The question here is at which biaxial strain in the (001) plane the band gap of Sr3ZrTi2O9 (P4/mmm) reaches 1.777 eV, to within 0.004 eV. We answer it with PBE calculations in VASP. The set of possible runs is fixed: -3, -1.5, 0, +1.5 and +3 %.

The search begins with a run at 0 %, giving 1.758 eV. That falls short of the target. To find out which way to go, we add a run at +3 %, and it gives 1.667 eV. That moved away from the target, so we turn round and try -1.5 %, on the other side, which gives 1.770 eV. Since the last step fell short of the target while moving the right way, we continue to -3 %. The result is 1.779 eV. This meets the target of 1.777 eV within the tolerance, so no further runs are needed.